## Tuning the mean nearest-neighbour distance of CdSe (zinc blende) by biaxial strain in the (111) plane

At what biaxial strain in the (111) plane does CdSe (zinc blende) attain a mean nearest-neighbour distance of 2.670 Å, to within 0.001 Å? Calculations with PET-OMat-S in UPET 0.3.1 are used to answer this. Calculations are available only at the following settings: -1.5, -0.75, 0, +0.75 and +1.5 %.

At 0 %, the initial calculation yields 2.688 Å. The result up to this point is too high. Given that stretching a crystal usually moves its atoms apart, the setting -0.75 % is examined next. It gives 2.679 Å. Drawing a straight line through the two most recent points, one expects the target at roughly -1.50 %. The run at -1.5 %, the nearest available setting, gives 2.670 Å. The result lies within the tolerance, so the search is concluded.